For GaAlN2 (R3m), a static permittivity of 9.86 is wanted, within 0.10. The share of Ga replaced by Sc that gives it is found from PBEsol calculations in the unnamed plane-wave code. Available settings: 0, 33.3, 66.7 and 100 %. No other settings can be run.

The search is started at 33.3 %. The result is 10.12. The value is too high. Which way to go cannot be told from one run. A second run at 66.7 % gives 10.72. That step led away from the target. The next run is made at 0 %, giving 9.40. The target of 9.86 is bracketed by 0 % and 33.3 %. These settings are neighbours, so nothing lies between them. Neither result is within the tolerance. 33.3 % gives the closest value, 10.12. The estimate from a straight line between the two is about 21 %.

The table below lists each run from the text above. The order is that in which the runs were made.

\begin{tabular}{lr}
\hline
share replaced (\%) & static relative permittivity \\
\hline
33.3 & 10.12 \\
66.7 & 10.72 \\
0 & 9.40 \\
\hline
\end{tabular}